Calculations with PBE+D4 in VASP 6.6.1 are run on one candidate at a time to find which of 12 crystals that contain aluminium has a band gap of 1.347 eV, within 0.100 eV. Earlier calculations supply the mean nearest-neighbour distance of the candidates, and the table below gathers these values.

```
candidate	structure	mean nearest-neighbour distance (Å)
AlBP2	P-3m1	2.108
AlN	wurtzite	1.887
MgAlInO4	R3m	1.947
GaAlAs2	Pmc2_1	2.449
Sr2AlSbO6	Fm-3m	2.094
AlGa2N3	P3m1	1.916
AlInP2	P-4m2	2.415
Al2Ga2AsP3	Fmm2	2.366
AlN	zinc blende	1.891
Al2GaCu2	P3m1	2.449
AlIn2As3	Imm2	2.516
AlIn2Sb3	P3m1	2.742
```

For crystals that contain aluminium, earlier results show that the mean nearest-neighbour distance and the band gap mostly move in opposite directions, with a larger mean nearest-neighbour distance usually meaning a smaller band gap. This pattern guided which candidates were tried. A first calculation, for AlN (zinc blende), returns 3.318 eV. Being above the target, this calls for a larger mean nearest-neighbour distance. The next candidate is therefore Al2Ga2AsP3, whose mean nearest-neighbour distance of 2.366 Å leads to 1.396 eV. With this the search ended, since this crystal meets the target of 1.347 eV, after two runs in total.